The task was to identify which of 12 crystals that contain platinum has a linear thermal expansion coefficient at 300 K of 9.3 ×10⁻⁶/K within 0.3 ×10⁻⁶/K. The linear thermal expansion coefficient at 300 K was computed successively for individual candidates with PET-OMAD-S in UPET.

The shear modulus of each candidate, known from earlier calculations, is listed in the following table.

\begin{tabular}{lrr}
\hline
candidate & structure & shear modulus (GPa) \\
\hline
Y3ScPt4Sb4 & P-43m & 51.4 \\
Ag3Pt & Cu3Au type & 43.1 \\
LuPtSb & half-Heusler & 48.6 \\
Ga3Pt2 & P-3m1 & 44.4 \\
Li2InPt & F-43m & 21.0 \\
AlCuPt & Imm2 & 60.9 \\
TaPtSi & Pnma & 69.4 \\
LiPt & WC type & 63.8 \\
CaPt5 & P6/mmm & 85.1 \\
Cu2Pt & cubic Laves & 63.1 \\
LaPt2 & cubic Laves & 56.1 \\
GaPt & P2\_13 & 53.7 \\
\hline
\end{tabular}

Earlier results establish a tendency within crystals that contain platinum: those with a higher shear modulus mostly have a smaller linear thermal expansion coefficient at 300 K. The candidates were chosen with this in mind. For Ga3Pt2, the first candidate, the calculation yields 12.3 ×10⁻⁶/K. Since the result is too high, AlCuPt, whose shear modulus is higher at 60.9 GPa, was calculated next, giving 13.2 ×10⁻⁶/K. The outcome for AlCuPt does not follow the rule of thumb, suggesting that the shear modulus accounts for only part of the variation. To lower the result, we selected a crystal with a higher shear modulus: CaPt5, at 85.1 GPa. Its calculation yields 7.8 ×10⁻⁶/K. The value lies below the target. The next candidate, TaPtSi, has a lower shear modulus of 69.4 GPa and gives 9.3 ×10⁻⁶/K. This crystal thus satisfies the target of 9.3 ×10⁻⁶/K within the tolerance and is the one sought.